## Locating a chosen Young's modulus among crystals of space group Cmmm that contain nitrogen

Calculations with PET-OMat-S, carried out in UPET 0.3.1 for one candidate after another, are used to find which of 11 crystals of space group Cmmm that contain nitrogen has a Young's modulus of 307 GPa within 7 GPa.

The table that follows lists the formation energy of each candidate, taken from earlier calculations.

```
candidate  formation energy (eV/atom)
ZrHf2VN4                      −1.5873
Zr2GaInN4                     −0.6931
Ti8CN7                        −1.6801
ZrHf2WN4                      −1.3418
Sc4AlGaN6                     −1.4508
Hf4CN                         −0.9829
HfTi2CrN4                     −1.4308
Hf3MoN4                       −1.4398
Hf3CN2                        −1.5878
TiCrN                         −0.8993
Y3TiN4                        −1.6807
```

In the search that follows, one guide is the trend seen earlier for crystals of space group Cmmm that contain nitrogen: where the formation energy is higher, the Young's modulus is mostly lower.

For TiCrN, the first candidate, the calculation gives 237 GPa.

Below the target as it is, this result calls for a crystal with a lower formation energy. The choice falls on ZrHf2WN4, with −1.3418 eV/atom, which gives 275 GPa.

Since the value falls short of the target, the search moves to Hf3MoN4, whose formation energy of −1.4398 eV/atom is lower. Its result is 307 GPa.

Here the target of 307 GPa is met, and the crystal in question has been found after three runs.